## A search of crystals of two elements for a target mean nearest-neighbour distance

In this example we ask which of 14 crystals of two elements has a mean nearest-neighbour distance of 1.5692 Å, within 0.0300 Å. The mean nearest-neighbour distance is calculated for one candidate at a time, using HISS in the unnamed code.

We already know the mean atomic mass of all candidates. It is listed below.

```
candidate           mean atomic mass (u)
Al2Ni (P2_1/m)                        38
BN (wurtzite)                         12
NiSn (CsCl type)                      89
Au2Pt (Immm)                         196
Hf6Ta (I4/mmm)                       179
Ti6Ta (I4/mmm)                        67
SiGe (zinc blende)                    50
TiS2 (P4_2/mnm)                       37
GaN (rock salt)                       42
VC (rock salt)                        31
Ti5Ir3 (P4/mmm)                      102
BaSe3 (P-42_1m)                       94
MoN (P6_3/mmc)                        55
In2Cu (I4/mcm)                        98
```

To choose among the candidates, we can draw on earlier results for crystals of two elements. In these, crystals with a higher mean atomic mass mostly have a larger mean nearest-neighbour distance.

To begin with, we calculate Au2Pt and find a mean nearest-neighbour distance of 2.8437 Å.

We are above the target, so we look for a lower mean atomic mass. The choice falls on VC, with 31 u, which gives 2.0432 Å.

The result lies above the target. We therefore turn to BN, which has a lower mean atomic mass of 12 u, and obtain 1.5491 Å.

Since the value lies within the tolerance, this is the crystal we set out to find. In total the search required three runs.